Our goal here is a density of 9.02 g/cm³ for Ni4PdPt3Si8 (Pm), within 0.05 g/cm³. We vary the pressure and calculate each setting with PET-OMat-S in UPET 0.3.1. Here the calculations cover 0, 5, 10 and 20 GPa and no other settings.

Running first at 0 GPa, we get 8.68 g/cm³.

Right now we are too low. Here the physics helps: pressure raises the density. That points us to 10 GPa, which gives 9.16 g/cm³.

Fitting a straight line to the last two results, we land at roughly 7.1 GPa. The closest setting is 5 GPa, and there we get 8.93 g/cm³.

We end up stuck between 5 GPa and 10 GPa. They are neighbours, and 9.02 g/cm³ lies between their results, yet neither is within the tolerance. 5 GPa comes closest with 8.93 g/cm³. A straight line between the two puts the target at roughly 7.0 GPa.